Question: which biaxial strain in the (110) plane brings the volume per atom of BaZrO3 (cubic perovskite) to 15.381 Å³, within 0.030 Å³? We use PBE calculations in VASP to find out. Only the settings 0, +0.8, +1.6 and +2.4 % can be used for the runs.

The search starts at 0 %, with a result of 15.118 Å³. With +1.6 % we get 15.440 Å³. We chose this setting because the last value was too low and stretching a crystal usually gives it more volume. The results at 0 % and +1.6 % bracket the target. Next we run at +0.8 %, between the two. It gives 15.279 Å³. The closest result is 15.440 Å³, from +1.6 %. It is still outside the tolerance. The target 15.381 Å³ lies between the results for the neighbours +0.8 % and +1.6 %. A straight line between these results crosses the target at about +1.31 %.